To identify which of 11 crystals with the antifluorite structure has an elastic constant C44 of 61 GPa within 6 GPa, we calculate the candidates one at a time with PET-OMAD-S in UPET. The following table gives the volume per atom of each candidate as obtained in earlier calculations.

| candidate | volume per atom (Å³) |
|---|---|
| Na2O | 14.2 |
| In2Au | 23.3 |
| Na2Se | 26.0 |
| Be2B | 7.9 |
| Na2S | 23.0 |
| Ca2Ge | 30.0 |
| Li2Te | 22.3 |
| Ag2Pt | 19.6 |
| Al2Cu | 15.7 |
| Be2C | 6.7 |
| Na2Te | 31.8 |

For crystals with the antifluorite structure, earlier results link a larger volume per atom to a lower elastic constant C44 in most cases, which directs the search.

For Na2S, the first candidate, we obtain an elastic constant C44 of 15 GPa. This is too low, so we turn to a crystal with a smaller volume per atom: Al2Cu, with 15.7 Å³, gives 60 GPa. With this result, the search finds the crystal that matches the target of 61 GPa.